Task: find which of 9 crystals that contain antimony has a bulk modulus of 107.39 GPa, within 2.00 GPa. Bulk modulus is calculated one candidate at a time with MACE-MPA-0 in MACE 0.3.16. The volume per atom of each candidate is known from earlier calculations and is listed below.

| candidate | structure | volume per atom (Å³) |
|---|---|---|
| AlGa2InSbAs3 | Cm | 26.50 |
| AlGa3SbAs3 | Amm2 | 25.13 |
| AlGaBiSb | R3m | 31.51 |
| GaIn2Sb3 | Imm2 | 33.86 |
| Ga2In2Sb3As | Amm2 | 31.38 |
| Y2Mg3Sb4 | P-43m | 35.89 |
| Ag3Ir3Sb2 | P4mm | 17.74 |
| Al8SbP7 | R3m | 21.59 |
| In5SbAs4 | R3m | 31.00 |

Earlier results for crystals that contain antimony show that those with a larger volume per atom mostly have a lower bulk modulus. This guides the choice of the next candidate.

Candidate one, AlGaBiSb, yields 49.75 GPa.

The result is below target. Next is Ag3Ir3Sb2, with a smaller volume per atom of 17.74 Å³, giving 106.44 GPa.

The target is met within the tolerance, and this crystal ends the search.